## Picking one of the crystals of four elements by its maximum zone-centre phonon frequency without LO shift

We want to find, among 12 crystals of four elements, one with a maximum zone-centre phonon frequency without LO shift of 296.74 cm⁻¹, give or take 20.00 cm⁻¹. I calculate the maximum zone-centre phonon frequency without LO shift with PET-MAD-S 1.6 in UPET 0.3.1 for one candidate after the other.

From earlier calculations, the mean nearest-neighbour distance of each candidate is already known. Here they are:

| candidate | structure | mean nearest-neighbour distance (Å) |
|---|---|---|
| AlGaBP3 | P3m1 | 2.17 |
| CsSrBrCl2 | P4/mmm | 3.10 |
| Ti2MoCN2 | I4/mmm | 2.12 |
| AlAuPt2F12 | P-1 | 1.89 |
| CaZnSeS | R3m | 2.46 |
| SrAgSeBr | P4/nmm | 2.93 |
| Nb5MoP3C3 | P3m1 | 2.31 |
| ZrMoCN | R3m | 2.21 |
| Cd2Sn2Sb3P | C2 | 2.67 |
| HfTiNbN3 | Imm2 | 2.17 |
| ZrTiCS | R3m | 2.32 |
| TaSi4Ge4C | Cm | 2.21 |

Earlier results for crystals of four elements show that those with a larger mean nearest-neighbour distance mostly have a lower maximum zone-centre phonon frequency without LO shift, so I used that to guide the choice.

I started with ZrMoCN, which gave 617.59 cm⁻¹.

The value is too high, so the next choice was SrAgSeBr, whose mean nearest-neighbour distance is larger at 2.93 Å. It came out at 175.62 cm⁻¹.

Drawing a straight line through the last two results, the target should lie near a mean nearest-neighbour distance of 2.73 Å. The closest remaining candidate is Cd2Sn2Sb3P (2.67 Å), which gave 300.98 cm⁻¹.

Since that is close enough to 296.74 cm⁻¹, this crystal is the one the search was meant to find, and the search ends after three runs.